The aim was to find which of 8 sulfur-doped crystals had a substitution energy of 2.4 eV, within 0.2 eV. The substitution energy was calculated with LDA in Quantum ESPRESSO, one candidate at a time.

Before the search, the change in volume per atom of each candidate was known from earlier calculations. The values were these.

```
candidate  crystal structure                                                              defect  change in volume (%)
ScAlInN3                P3m1                                           S-doped, cell of 24 atoms                  4.88
ZrHfCN                   R3m                                           S-doped, cell of 28 atoms                  2.59
BaCaCl2F2               P4mm                                           S-doped, cell of 24 atoms                  7.28
HfSn3O8                 C2/m                                           S-doped, cell of 24 atoms                  3.74
Al2AsP                 P-4m2                                           S-doped, cell of 32 atoms                 −1.25
TaNbP2                  Imm2  S-doped, +0.5% biaxial strain in the (010) plane, cell of 36 atoms                 −0.23
WMoB4                    R3m                                           S-doped, cell of 24 atoms                  2.61
Si3Ge3N8                  Pm                                           S-doped, cell of 28 atoms                  0.55
```

Earlier results for sulfur-doped crystals had shown that those with a larger change in volume per atom mostly had a higher substitution energy. This guided the choice of candidates. The search started with S-doped ZrHfCN, for which the result was −0.2 eV. A result that low called for a larger change in volume per atom. The next candidate, S-doped ScAlInN3, with a change in volume per atom of 4.88 %, gave 2.5 eV. The result matched the target of 2.4 eV within the tolerance, so this crystal was the one sought.